Calculations with HSE06@PBE in GPAW were made for one candidate after another, to find among 11 films with (010) faces that contain oxygen one with an electron affinity of 6.11 eV within 0.20 eV. Structural relaxation had been carried out earlier with a different method, r2SCAN.

Before the search, the band gap of each candidate was known from earlier calculations. The values were these.

| candidate | crystal structure | film | band gap (eV) |
|---|---|---|---|
| HfGeO4(010) | Cmmm | 9.9 Å | 2.708 |
| ZrHfO4(010) | Pc | 10.1 Å | 5.260 |
| MgZnO2(010) | Pmc2_1 | 16.8 Å | 3.471 |
| In2O3(010) | Pbcn | 8.3 Å | 1.646 |
| GeSnO4(010) | Cmmm | 13.3 Å | 2.670 |
| Na2HfZnO4(010) | C2/m | 7.8 Å | 3.229 |
| LaLuO3(010) | P2_1/m | 5.6 Å | 3.889 |
| Y2Si2O7(010) | P2_1/c | 10.8 Å | 5.840 |
| SnSiO4(010) | Cmmm | 12.9 Å | 3.418 |
| Ag2SO4(010) | Fddd | 11.3 Å | 3.015 |
| Li3Al2GaO6(010) | C2/m | 4.3 Å | 4.104 |

For films with (010) faces that contain oxygen, earlier results showed that the electron affinity was mostly smaller where the band gap was larger. The search made use of this.

1. The search started with HfGeO4(010), for which the result was 5.49 eV.
2. The result fell short of the target, and GeSnO4(010), whose band gap was 2.670 eV, was chosen for its smaller band gap. It gave 6.11 eV.

This was the crystal that had been looked for, and the search ended.